Setting the band gap of Si3Ge3N8 (Imm2) by variation of biaxial strain in the (001) plane

For Si3Ge3N8 (Imm2), the biaxial strain in the (001) plane was sought at which the band gap equalled 2.089 eV to within 0.020 eV. The band gap was calculated with optB86b-vdW using VASP. The crystal structures had been relaxed beforehand with r2SCAN. No settings other than 0, +1, +2 and +3 % could be used for the runs.

The search began at +3 %, where the result was 1.918 eV. Because the opening run sat at an extreme of the range and its result fell short of the target, the search continued from the one side left open. Setting +2 % was tried next and yielded 2.096 eV. The value was within the tolerance, so the search concluded after two runs. Interpolation between the runs indicated that exactly 2.089 eV would be reached at about +2.04 %.